The aim is to find, among 16 crystals that contain sulfur, one with a band gap of 1.30 eV, to within 0.10 eV. Candidates are calculated one after another with PBE+D4, using VASP. All structures used here come from an earlier relaxation with PBE. For every candidate the mean atomic mass is known in advance. It is given in the table below.

\begin{tabular}{lr}
\hline
candidate & mean atomic mass (u) \\
\hline
ZnCuSeS (P3m1) & 60 \\
LiAlS2 (R3m) & 25 \\
Zn3Se2S (P3m1) & 64 \\
Cd2SeS (R-3m) & 84 \\
Cd8Te6SeS (Pmm2) & 111 \\
GaTlTeS (Pm) & 108 \\
InCuSeS (R3m) & 72 \\
CdS (zinc blende) & 72 \\
ZnS (P6\_3mc) & 49 \\
Mg5TeSe3S (Imm2) & 52 \\
Zn2CdSeS2 (Imm2) & 64 \\
Be4Se3S (P-43m) & 38 \\
Be2SeS (P-4m2) & 32 \\
Zn3TeSeS (P3m1) & 72 \\
CdS (wurtzite) & 72 \\
MgCdSeS (P3m1) & 62 \\
\hline
\end{tabular}

Earlier results for crystals that contain sulfur show that those with a higher mean atomic mass mostly have a smaller band gap. This guides the choice of the next candidate. Candidate 1 is Mg5TeSe3S. The calculation gives 1.76 eV. Since the value lies above the target, we take Zn3Se2S, whose mean atomic mass is higher at 64 u. Its result is 1.27 eV. That matches the target 1.30 eV within the tolerance, and the search ends after two runs.